In this example, the question is at which biaxial strain in the (0001) plane the volume per atom of MnSe (NiAs type) reaches 19.369 Å³, within 0.030 Å³. To answer it, we run calculations with SevenNet-l3i5 in SevenNet. In this tutorial, the only settings we can run are 0, +1, +2 and +3 %.

At +2 %, the first run comes out at 19.622 Å³.
So far the value is too high. Since stretching a crystal usually gives it more volume, the next setting should lie on the side this points to, so we try 0 %. It gives 19.175 Å³.
Next, we draw a straight line through the last two points. It meets the target near +0.9 %, so we run at +1 %, the closest setting, and get 19.387 Å³.
That is within the tolerance of the target, so the search is finished.

For reference, here are all the runs from this walkthrough, listed in the order they were carried out.

```
strain (%)  volume per atom (Å³)
2                         19.622
0                         19.175
1                         19.387
```